Here the question is at what biaxial strain in the (0001) plane the effective hole mass of S (P3_221) comes to 1.49 mₑ within 0.01 mₑ, and it is answered by rev-vdW-DF2 calculations run in VASP 6.6.1. At -0.75, 0, +0.75 and +1.5 %, and at no other setting, runs could be performed.

A value of 1.53 mₑ is obtained in the first run, at 0 %. A second run at -0.75 % is needed, since the first value lies above the target and says nothing about the direction. It returns 1.49 mₑ. With this value inside the tolerance, the search is complete.